## Selecting from crystals that contain tantalum by volume per atom

Which of 10 crystals that contain tantalum has a volume per atom of 17.1 Å³, within 0.3 Å³? To find out, we calculate the volume per atom of one candidate after another with SevenNet-0 in SevenNet.

To guide the choice, the table below gives the known mean atomic mass of every candidate.

\begin{tabular}{lrr}
\hline
candidate & structure & mean atomic mass (u) \\
\hline
TaNbSi2 & R-3m & 82.5 \\
LaTaO4 & C2/c & 64.0 \\
SrCaTa2O6 & P4/mmm & 58.6 \\
TaWMoN3 & P3m1 & 83.8 \\
Ta2AsP & P-6m2 & 116.9 \\
Sc2TaNbO8 & Immm & 41.0 \\
ScTaN2F2 & P-4m2 & 48.7 \\
TaNbB2O8 & I-4m2 & 35.3 \\
Ta2Nb2VMoN6 & P-6 & 64.9 \\
ZrTaW2 & P2/m & 160.0 \\
\hline
\end{tabular}

The choice of candidates is guided by earlier results for crystals that contain tantalum, in which a higher mean atomic mass mostly came with a larger volume per atom.

The search begins with SrCaTa2O6. Its calculated volume per atom is 13.3 Å³. That is below the target, so we choose Ta2AsP, whose mean atomic mass of 116.9 u is higher. It gives 16.7 Å³. To bring the value up, we go to a higher mean atomic mass. The candidate ZrTaW2, at 160.0 u, gives 18.1 Å³. The search ends here without a match. Based on the results so far and the rule that guided the search, the wanted crystal should have a mean atomic mass between 116.9 u and 160.0 u, but none of the untried candidates falls in that range. The closest result came from Ta2AsP, at 16.7 Å³.